Finding the share of Ir replaced by Cu that gives Ir (fcc) the shear modulus we want

Which share of Ir replaced by Cu gives Ir (fcc) a shear modulus of 65.9 GPa, to within 5.0 GPa? We find out by calculating with PET-OMAD-S in UPET. Here the calculations cover 0, 25, 50, 75 and 100 % and no other settings.

Our first try is at 50 %, and it comes out at 81.7 GPa. We're above the target, but with a single run we can't tell which direction helps. So we run at 0 % and get 260.1 GPa. We went the wrong way, so the next run is at 75 %, on the other side. It gives 64.7 GPa. That is within the tolerance, so we stop here after three runs.

Let's put every run in one table, in the order we made them.

| share replaced (%) | shear modulus (GPa) |
|---|---|
| 50 | 81.7 |
| 0 | 260.1 |
| 75 | 64.7 |